Among 9 crystals of space group P3m1 that contain carbon, the aim was a band gap of 1.159 eV to within 0.060 eV. Each candidate was calculated in turn with HSE03 in the unnamed code. The geometries used here came from an earlier relaxation with PBE. Each candidate's mean atomic mass, known beforehand, is listed here.

| candidate | mean atomic mass (u) |
|---|---|
| TiSi3C4 | 22.52 |
| TaW2MoCN3 | 87.33 |
| TaV2MoCN3 | 54.10 |
| ZrSiC2 | 35.83 |
| HfSi3C4 | 38.85 |
| TaCr2MoCN3 | 54.37 |
| HfSiC2 | 57.65 |
| Ti2TaMoCN3 | 53.33 |
| ZrSi3C4 | 27.94 |

We relied on a trend seen earlier for crystals of space group P3m1 that contain carbon, where those with a higher mean atomic mass mostly had a smaller band gap. The first candidate was TaW2MoCN3, with a band gap of 0.000 eV. The value fell short of the target, so we moved to a lower mean atomic mass and took HfSiC2 (57.65 u), which gave 1.148 eV. This crystal was the one sought, which ended the search.